The question is which of 9 films with (001) faces has an ionisation energy of 5.0 eV, to within 0.1 eV. Candidates are calculated one after the other with LDA in Quantum ESPRESSO.

The table below lists the mean nearest-neighbour distance for each candidate. These values come from earlier calculations.

```
candidate	crystal structure	film	mean nearest-neighbour distance (Å)
SiO2(001)	P4_12_12	5.2 Å	1.561
AlGaInN3(001)	P2_1	9.8 Å	1.887
Fe3Se2S4(001)	–	8 Å, Se at the surface	2.150
TaNO(001)	P2_1/c	10.1 Å	1.959
FeS2(001)	–	8 Å, S at the surface	2.133
Sc2AlN3(001)	Cmcm	4.3 Å	2.033
ZrO2(001)	P2_1/c	7.8 Å	1.987
ZrSO(001)	P2_13	8.5 Å	2.144
LiF(001)	rock salt	9.8 Å	1.937
```

Earlier results for films with (001) faces show that the mean nearest-neighbour distance and the ionisation energy mostly move in opposite directions. This trend guides the choice of candidates.

FeS2(001) is calculated first. The result is 5.2 eV. The result is above the target. Moving to a larger mean nearest-neighbour distance leads to Fe3Se2S4(001), whose mean nearest-neighbour distance is 2.150 Å. The calculation gives 5.0 eV. With this result the sought crystal is found. The search is complete.